Of 13 films with (001) faces, I want the one whose ionisation energy is 2.368 eV, within 0.100 eV. Calculations with PBEsol in Quantum ESPRESSO 7.5 are done for one candidate at a time.

The mean nearest-neighbour distance of each candidate is known from earlier calculations and is listed below.

```json
[
  {"candidate": "HfO2(001)", "crystal structure": "–", "film": "8 Å, Hf at the surface", "mean nearest-neighbour distance (Å)": 1.99},
  {"candidate": "ZrO2(001)", "crystal structure": "P4_2/mnm", "film": "8.1 Å", "mean nearest-neighbour distance (Å)": 2.00},
  {"candidate": "CsI(001)", "crystal structure": "rock salt", "film": "11.5 Å", "mean nearest-neighbour distance (Å)": 3.79},
  {"candidate": "YVO4(001)", "crystal structure": "I4_1/a", "film": "5.6 Å", "mean nearest-neighbour distance (Å)": 1.80},
  {"candidate": "RuTe2(001)", "crystal structure": "Pa-3", "film": "9.6 Å", "mean nearest-neighbour distance (Å)": 2.57},
  {"candidate": "Cs2Te(001)", "crystal structure": "Pnma", "film": "5.7 Å", "mean nearest-neighbour distance (Å)": 3.60},
  {"candidate": "MoPbO4(001)", "crystal structure": "I4_1/a", "film": "6.0 Å", "mean nearest-neighbour distance (Å)": 1.89},
  {"candidate": "Ta3N5(001)", "crystal structure": "Cmcm", "film": "10.2 Å", "mean nearest-neighbour distance (Å)": 1.95},
  {"candidate": "BaWO4(001)", "crystal structure": "I4_1/a", "film": "12.5 Å", "mean nearest-neighbour distance (Å)": 1.94},
  {"candidate": "SiO2(001)", "crystal structure": "P4_12_12", "film": "7.0 Å", "mean nearest-neighbour distance (Å)": 1.58},
  {"candidate": "Ba2PbO4(001)", "crystal structure": "I4/mmm", "film": "19.9 Å", "mean nearest-neighbour distance (Å)": 2.29},
  {"candidate": "NiWO4(001)", "crystal structure": "P2/c", "film": "9.8 Å", "mean nearest-neighbour distance (Å)": 1.84},
  {"candidate": "Al4GeO8(001)", "crystal structure": "C2/m", "film": "22.7 Å", "mean nearest-neighbour distance (Å)": 1.79}
]
```

Among films with (001) faces, the mean nearest-neighbour distance and the ionisation energy have mostly moved in opposite directions in earlier results: where the mean nearest-neighbour distance is larger, the ionisation energy is usually lower. The search uses this as a guide.

HfO2(001) is calculated first and gives 5.217 eV. That is too high, so the next candidate should have a larger mean nearest-neighbour distance: Cs2Te(001), with 3.60 Å. It gives 2.408 eV. So this is the crystal that fits the target of 2.368 eV. The search ends after two runs.